Which of the 13 crystals of space group Cm that contain nitrogen has a density of 15.145 g/cm³, within 0.400 g/cm³, is found by calculating candidates in turn with PBEsol in the unnamed plane-wave code.

The following table lists the mean atomic mass of the candidates, which is known beforehand.

<table>
<tr><th>candidate</th><th>mean atomic mass (u)</th></tr>
<tr><td>B6AsN5</td><td>17.5</td></tr>
<tr><td>CrMoN2</td><td>44.0</td></tr>
<tr><td>Sc3Al2InN6</td><td>32.3</td></tr>
<tr><td>In4SbPN2</td><td>80.0</td></tr>
<tr><td>Ta5VN6</td><td>86.6</td></tr>
<tr><td>B6PN5</td><td>13.8</td></tr>
<tr><td>Na2LiSc3N3Cl3</td><td>28.0</td></tr>
<tr><td>ScAl6InN8</td><td>27.1</td></tr>
<tr><td>Ga6P5N</td><td>48.9</td></tr>
<tr><td>ZrHfTi2MoN5</td><td>53.1</td></tr>
<tr><td>Ta3CN2</td><td>97.1</td></tr>
<tr><td>Zr2HfN3</td><td>67.2</td></tr>
<tr><td>B6SbN5</td><td>21.4</td></tr>
</table>

Among crystals of space group Cm that contain nitrogen, a higher mean atomic mass has mostly gone with a higher density in earlier results. The search uses this as a guide. We start with Zr2HfN3. The result is 9.564 g/cm³. To raise the result, Ta3CN2 is taken next, with a higher mean atomic mass of 97.1 u. It gives 14.908 g/cm³. This crystal meets the target 15.145 g/cm³ within the tolerance, so it is the one sought. The search ends after two runs.